## Search over biaxial strain in the (0001) plane for the maximum zone-centre phonon frequency without LO shift of Li2HCl (R-3m)

Goal: find the biaxial strain in the (0001) plane at which Li2HCl (R-3m) has a maximum zone-centre phonon frequency without LO shift of 729.1 cm⁻¹, within 2.0 cm⁻¹. We use PBEsol calculations in VASP 6.6.1. Values are available at 0, +1, +2 and +3 %. Other settings have no entries.

We start at 0 %. This gives 748.6 cm⁻¹. The first run used a setting at one end of the range. Its result was too high. Only settings on one side are left. The next run uses +2 % and gives 732.7 cm⁻¹. Moving further in the same direction, we run at +3 %. This gives 725.2 cm⁻¹. There is no setting within the tolerance. The target, 729.1 cm⁻¹, lies between the results for +2 % and +3 %. No other setting falls between these two. Of the two, +2 % is closer, with 732.7 cm⁻¹. A linear estimate for the target is about +2.5 %.